Among 9 crystals that contain hafnium, which one reaches a band gap of 4.4 eV, to within 0.2 eV? Candidates are calculated one by one with LAK in VASP. All structures had first been relaxed using r2SCAN.

The mean atomic mass of each candidate is already known and is listed below.

```
candidate     structure  mean atomic mass (u)
Hf2SiC             Imm2                 99.27
Y4HfGe3O14         R-3m                 44.36
Zr2HfTiO8          Amm2                 44.73
Zr2HfTiO8          C222                 44.73
HfTiO4               Pc                 48.39
Hf3TiO8            Cmmm                 59.28
Hf4CN2           I4/mmm                107.71
Zr3Hf3Si2O16       F222                 46.72
Hf2CS          P6_3/mmc                100.26
```

Among crystals that contain hafnium, the mean atomic mass and the band gap have mostly moved in opposite directions in earlier results: where the mean atomic mass is higher, the band gap is usually smaller. The search uses this as a guide.

1. Zr2HfTiO8 (C222) is calculated first and gives 3.5 eV.
2. That is too low, so the next candidate should have a lower mean atomic mass: Y4HfGe3O14, with 44.36 u. It gives 4.3 eV.

At 4.3 eV, Y4HfGe3O14 satisfies the target of 4.4 eV. In total, two runs were made.